Search among 9 crystals of space group P3m1 that contain sulfur for a mean nearest-neighbour distance of 2.5137 Å, within 0.0090 Å. Each candidate is calculated separately with PBEsol+D3, using SIESTA 5.4.2. The mean atomic mass is already known for each candidate and is listed below.

```json
[
  {"candidate": "Al4Te2SeS", "mean atomic mass (u)": 59.3},
  {"candidate": "NaLiS2", "mean atomic mass (u)": 23.5},
  {"candidate": "Sn4Te3SeS4", "mean atomic mass (u)": 88.7},
  {"candidate": "In4Te2SeS", "mean atomic mass (u)": 103.2},
  {"candidate": "In4TeSe2S", "mean atomic mass (u)": 97.1},
  {"candidate": "Ga4Te2SeS", "mean atomic mass (u)": 80.6},
  {"candidate": "Ga2In2Se3S", "mean atomic mass (u)": 79.8},
  {"candidate": "GaIn3Se3S", "mean atomic mass (u)": 85.4},
  {"candidate": "Cd2SeS", "mean atomic mass (u)": 84.0}
]
```

Among crystals of space group P3m1 that contain sulfur, a higher mean atomic mass has mostly gone with a larger mean nearest-neighbour distance in earlier results. The search uses this as a guide.

First candidate: Sn4Te3SeS4, with 2.7293 Å.

Too high. Next is a crystal with a lower mean atomic mass, namely NaLiS2 (23.5 u), which gives 2.4449 Å.

The last result is too low, so the next candidate has a higher mean atomic mass: Al4Te2SeS, with 59.3 u. It gives 2.5234 Å.

After three runs, the search stops here. The rule and the results so far place the mean atomic mass of the wanted crystal between 23.5 u and 59.3 u. No untried candidate has a mean atomic mass in that range. The closest value came from Al4Te2SeS, with 2.5234 Å.